Using LDA in GPAW 26.7.0, I calculate the density of states at the Fermi level of 9 crystals that contain silicon one at a time until one gives 0.250 states/eV per atom within 0.007 states/eV per atom.

For each candidate, the mean nearest-neighbour distance is available from earlier calculations:

| candidate | structure | mean nearest-neighbour distance (Å) |
|---|---|---|
| CoSi2 | fluorite | 2.29 |
| NiPdSi2 | Pmn2_1 | 2.31 |
| Y6SiPbC2 | P4/mmm | 2.57 |
| Si3C | P3m1 | 2.01 |
| Si3C | R3m | 2.01 |
| RuSi2 | fluorite | 2.43 |
| NiSi2 | fluorite | 2.32 |
| ZnPtSi2 | P-3m1 | 2.46 |
| CaHfSi2 | Amm2 | 2.59 |

For crystals that contain silicon, a larger mean nearest-neighbour distance has mostly gone with a higher density of states at the Fermi level in earlier results, and this guided my choice.

The first candidate is ZnPtSi2, with a density of states at the Fermi level of 0.414 states/eV per atom. Too high, so next comes CoSi2 with a smaller mean nearest-neighbour distance of 2.29 Å, giving 0.333 states/eV per atom. To bring the value down, I pick Si3C (P3m1), with a smaller mean nearest-neighbour distance (2.01 Å), and get 0.246 states/eV per atom. So this crystal is the one I was looking for, found after three runs.